The aim is to find, among 8 aluminium-doped crystals that contain arsenic, one with a substitution energy of -0.29 eV, within 0.03 eV. We calculate the substitution energy for one candidate at a time with PET-OMat-S in UPET.

The table below lists the change in volume per atom of each candidate, as found in earlier calculations.

```
candidate   crystal structure                      defect  change in volume (%)
GaIn3As4                  R3m  Al-doped, cell of 32 atoms                  -0.2
Cd2Sn2AsP3                 C2  Al-doped, cell of 32 atoms                  -1.1
Ga6Sb5As                   Cm  Al-doped, cell of 36 atoms                   0.0
In4Sb3As                 P3m1  Al-doped, cell of 32 atoms                  -1.3
Ni4As3Se5                  R3  Al-doped, cell of 24 atoms                   2.7
CdGeAs2                 I-42d  Al-doped, cell of 40 atoms                  -0.3
Ga4AsN3                 P-43m  Al-doped, cell of 32 atoms                  -0.5
GaAs                 wurtzite  Al-doped, cell of 36 atoms                  -0.1
```

For aluminium-doped crystals that contain arsenic, earlier results point to a rule: a larger change in volume per atom usually means a higher substitution energy. That guides the choice of candidates.

First up is Al-doped Cd2Sn2AsP3. Its substitution energy comes out at -0.45 eV.

The result is below the target, so the next candidate should have a larger change in volume per atom. Al-doped Ga4AsN3, with -0.5 %, comes out at -1.32 eV.

Al-doped Ga4AsN3 didn't behave as the rule of thumb suggests, and the result drifted from the target. Other factors besides the change in volume per atom matter here, and we keep going. Since that is too low, we pick Al-doped Ni4As3Se5, whose change in volume per atom is larger at 2.7 %. Its result is 0.00 eV.

That is too high, so next comes a crystal with a smaller change in volume per atom: Al-doped GaAs, at -0.1 %. It gives -0.29 eV.

So this is the crystal we were looking for.